Calculations with r2SCAN+D3(BJ), run in the unnamed code, are made one candidate at a time to find which of 11 crystals of four elements reaches an effective hole mass of 0.477 mₑ, within 0.020 mₑ. Earlier calculations give the band gap for every candidate, as shown in the table.

```
candidate           band gap (eV)
GaIn3Se2S2 (Pm)              1.05
W2MoSeS5 (Cm)                1.08
Zn2AlAgS4 (I-42m)            2.49
PtSn2Se2S4 (C2/m)            0.78
Ga4TeSe2S (P3m1)             1.11
Ga4GeSb2Te (I-42m)           0.58
LuYSe2F2 (R-3m)              2.15
AlGa2BN4 (Pmm2)              2.66
Zn3CdS2O2 (Amm2)             1.43
Zn5CdTe5S (P3m1)             0.75
SrZnSO (Cmcm)                2.94
```

Earlier results indicate that, for crystals of four elements, the effective hole mass is mostly larger where the band gap is larger. The choice of candidates follows this pattern. First in line is W2MoSeS5, with a calculated value of 0.701 mₑ. To bring the value down, the search moves to a smaller band gap. With 0.58 eV, Ga4GeSb2Te is chosen, and it gives 0.085 mₑ. A linear estimate based on the last two results points to a band gap of about 0.90 eV, and PtSn2Se2S4, the nearest remaining candidate at 0.78 eV, yields 0.488 mₑ. The result is close enough to 0.477 mₑ, so this crystal is the one the search was looking for.